**Which of the crystals of space group Pm that contain carbon has the wanted bulk modulus**

Task: among 17 crystals of space group Pm that contain carbon, identify one whose bulk modulus is 134 GPa to within 6 GPa. The bulk modulus is obtained with PET-OMat-S calculations in UPET 0.3.1, one crystal at a time. Earlier calculations give the formation energy of each candidate, listed below.

| candidate | formation energy (eV/atom) |
|---|---|
| Hf4Nb2C3N3 | -1.2856 |
| ZrHfCN | -1.4445 |
| Ta4Nb3MoC6 | -0.5299 |
| TaSi3Ge2C2 | 0.1184 |
| Al3Ga5C6 | 0.2787 |
| ZrHf3Nb2C3N3 | -1.2778 |
| TiNb5CrWC4 | -0.4102 |
| Ta4W2CN5 | -0.8011 |
| SiGe5SnC5 | 0.6620 |
| TaNbC | -0.5725 |
| Fe2Co2BC | -0.0030 |
| HfTi5C3N3 | -1.3555 |
| TiNb5Cr2C4 | -0.3970 |
| Si4GeSn2C5 | 0.2824 |
| Zr3Hf3C2N4 | -1.5727 |
| ScNi6TeC2S | -0.1044 |
| Ta7NbC2N2 | -0.7440 |

In earlier results for crystals of space group Pm that contain carbon, the formation energy and bulk modulus mostly move in opposite directions, a higher formation energy going with a lower bulk modulus. This shapes the choice.

We begin with TaNbC, which gives 220 GPa. Above target, so the next candidate has a higher formation energy. This is Al3Ga5C6, at 0.2787 eV/atom, giving 141 GPa. A straight line through the last two results puts the target at a formation energy of about 0.3541 eV/atom. Of those left, Si4GeSn2C5 is nearest (0.2824 eV/atom) and gives 140 GPa. The result agrees with the target of 134 GPa within the tolerance, so this is the crystal sought.